### Target minimum direct gap within crystals that contain aluminium

Using MS2 in VASP, candidates from 14 crystals that contain aluminium are calculated in turn to find a minimum direct gap of 2.4 eV, within 0.1 eV. Earlier calculations give the formation energy of every candidate:

| candidate | structure | formation energy (eV/atom) |
|---|---|---|
| LaAlO3 | cubic perovskite | −3.55 |
| AlGaAsP | R3m | −0.51 |
| NbAlO4 | P-4m2 | −2.70 |
| Al3InSbP3 | Pmm2 | −0.44 |
| Sc3AlGaN5 | Cm | −1.46 |
| Y2ScAl2N5 | R3m | −1.36 |
| YSc3AlN5 | Cm | −1.75 |
| AlGaSbAs | R3m | −0.31 |
| ScAl2In2N5 | R3m | −0.82 |
| Y2AlInN4 | I-4m2 | −1.05 |
| Al3SbAsP | Cm | −0.49 |
| Sr2TaAlO6 | Fm-3m | −3.26 |
| Sr2VAlO6 | Fm-3m | −3.03 |
| InAlN2 | R3m | −0.63 |

Among crystals that contain aluminium, a higher formation energy has mostly gone with a smaller minimum direct gap in earlier results, so that guides which candidate to try.

InAlN2 is calculated first and gives 0.9 eV. That is below the target, so the next candidate should have a lower formation energy: NbAlO4, whose formation energy is −2.70 eV/atom. It gives 2.3 eV. This is the crystal sought, and the search ends.